## Adjusting biaxial strain in the (100) plane to reach a target volume per atom in Si4SnC5 (I-4m2)

At which biaxial strain in the (100) plane does the volume per atom of Si4SnC5 (I-4m2) reach 12.250 Å³, within 0.050 Å³? Calculations with GFN1-xTB in tblite 0.8.0 answer the question. Calculations are available only at -3, -1.5, 0, +1.5 and +3 %.

The first run, at +1.5 %, gives 11.932 Å³.

The value found up to this point is too low. Stretching a crystal usually gives it more volume, so the search moves to +3 %, where the result is 12.217 Å³. The result is within the tolerance, and with that the search is complete after two runs.